Adjusting strain along [001] under uniaxial stress to reach a target minimum direct gap in TaNb3Ga4O16 (C2)

The aim is to find the strain along [001] under uniaxial stress that brings the minimum direct gap of TaNb3Ga4O16 (C2) to 3.740 eV, to within 0.005 eV. Each run is a calculation with r2SCAN in VASP 6.6.1. Calculations are available only at -3.6, -2.4, -1.2 and 0 %.

The calculation at 0 %, the first in the series, gives 3.796 eV. The search began at the end of the range of settings, where the result came out too high. This leaves settings on one side only. With -2.4 % the calculation gives 3.740 eV. This meets the target of 3.740 eV within the tolerance, which ends the search.